A search over sheets that contain iodine for a set energy above the bulk

Which crystal has an energy above the bulk of 0.223 J/m², within 0.020 J/m²? There are 14 sheets that contain iodine to choose from. We calculate the energy above the bulk for one at a time, with PBE+D3(BJ) in the unnamed code.

Each candidate's mean nearest-neighbour distance is known from earlier calculations and is shown in the table.

```
candidate          form  mean nearest-neighbour distance (Å)
PbI2       single layer                                 3.25
KYI2F2     single layer                                 2.64
NbI2O          3 layers                                 2.34
MgCdI4     single layer                                 2.94
MoPI       single layer                                 2.55
BiSbS2I2   single layer                                 2.76
Ni2CuI6    single layer                                 2.70
LaBiI2O2   single layer                                 2.73
AlPd5I2    single layer                                 2.70
As4P3I3    single layer                                 2.46
Bi2I5Br        2 layers                                 3.02
CrI3           2 layers                                 2.71
CaCdI4         4 layers                                 3.04
Hg2AsI         2 layers                                 2.69
```

What do earlier results tell us? For sheets that contain iodine, the energy above the bulk is mostly lower when the mean nearest-neighbour distance is larger. We pick candidates with this in mind.

1. First we calculate NbI2O. This gives 0.304 J/m².
2. This is too high. So we pick a crystal with a larger mean nearest-neighbour distance: As4P3I3, with 2.46 Å. It gives 0.360 J/m².
3. The value for As4P3I3 went away from the target. The mean nearest-neighbour distance is clearly not the only factor. The search continues. We are too high. A crystal with a larger mean nearest-neighbour distance should help. MoPI has 2.55 Å and gives 1.207 J/m².
4. For MoPI the value moved the wrong way. The rule of thumb fails here. The mean nearest-neighbour distance alone does not decide the result. We continue. We are too high. A crystal with a larger mean nearest-neighbour distance should help. PbI2 has 3.25 Å and gives 0.198 J/m².
5. This is too low. So we pick a crystal with a smaller mean nearest-neighbour distance: Bi2I5Br, with 3.02 Å. It gives 0.199 J/m².
6. We are too low. A crystal with a smaller mean nearest-neighbour distance should help. MgCdI4 has 2.94 Å and gives 0.218 J/m².

This is the crystal sought. We found it after six runs.